Calculations with MACE-MPA-0 in MACE are used to determine the biaxial strain in the (001) plane at which the mean nearest-neighbour distance of ReTcB4 (C2/m) equals 1.960 Å, within 0.001 Å. Calculations can be carried out at the following settings only: -1.5, -0.75, 0, +0.75 and +1.5 %.

The first run, at 0 %, gives 1.953 Å. The next setting is fixed by the observation that stretching a crystal usually moves its atoms apart. As the present value is too low, the run is made at +0.75 %. It gives 1.958 Å. Since the last step did not go far enough, +1.5 % is tried next, in the same direction. The result is 1.960 Å. The target of 1.960 Å is thus met within the tolerance, and the search is complete after three runs.